## Searching films with (11-20) faces for a wanted electron affinity

To find which of 16 films with (11-20) faces comes within 0.060 eV of an electron affinity of 3.438 eV, I ran PBE+D3(BJ) in CP2K for one candidate at a time. Before these calculations, the structures were relaxed with PBEsol, a different method. The band gap for each candidate, from earlier calculations:

```json
[
  {"candidate": "GaAlN2(11-20)", "crystal structure": "P3m1", "film": "9.4 Å", "band gap (eV)": 2.401},
  {"candidate": "NaLiCl2(11-20)", "crystal structure": "R-3m", "film": "5.6 Å", "band gap (eV)": 4.282},
  {"candidate": "Cd2HgSeS2(11-20)", "crystal structure": "P3m1", "film": "8.4 Å", "band gap (eV)": 1.283},
  {"candidate": "MgZn2O3(11-20)", "crystal structure": "P3m1", "film": "4.8 Å", "band gap (eV)": 1.966},
  {"candidate": "Al3P2N(11-20)", "crystal structure": "P3m1", "film": "3.6 Å", "band gap (eV)": 1.778},
  {"candidate": "ZnCdHgTe3(11-20)", "crystal structure": "P3m1", "film": "4.5 Å", "band gap (eV)": 2.119},
  {"candidate": "Al2In3Sb4As(11-20)", "crystal structure": "R3m", "film": "6.7 Å", "band gap (eV)": 0.203},
  {"candidate": "Al2Ga2InSb5(11-20)", "crystal structure": "R3m", "film": "8.8 Å", "band gap (eV)": 0.671},
  {"candidate": "Al2Ga2SbAs3(11-20)", "crystal structure": "R3m", "film": "10.2 Å", "band gap (eV)": 0.522},
  {"candidate": "In2SbP(11-20)", "crystal structure": "R3m", "film": "4.4 Å", "band gap (eV)": 1.490},
  {"candidate": "GaIn2As3(11-20)", "crystal structure": "P3m1", "film": "4.2 Å", "band gap (eV)": 1.568},
  {"candidate": "MgZn3O4(11-20)", "crystal structure": "R3m", "film": "4.8 Å", "band gap (eV)": 1.828},
  {"candidate": "CuAgBr2(11-20)", "crystal structure": "R3m", "film": "4.1 Å", "band gap (eV)": 1.341},
  {"candidate": "AlGaO3(11-20)", "crystal structure": "R3c", "film": "9.8 Å", "band gap (eV)": 2.265},
  {"candidate": "MgZnO2(11-20)", "crystal structure": "R3m", "film": "8.1 Å", "band gap (eV)": 1.930},
  {"candidate": "In5Sb2As3(11-20)", "crystal structure": "R3m", "film": "6.6 Å", "band gap (eV)": 0.302}
]
```

In earlier results for films with (11-20) faces, the electron affinity was mostly smaller where the band gap was larger. I took this as the guide for the search.

1. First candidate: In5Sb2As3(11-20), giving 4.456 eV.
2. Since the value is too high, the next choice is Al3P2N(11-20), whose band gap is larger at 1.778 eV. The result is 4.101 eV.
3. The value is too high, so a larger band gap is needed. GaAlN2(11-20), at 2.401 eV, gives 3.454 eV.

So this crystal is the one that was wanted, and no further candidates need to be checked.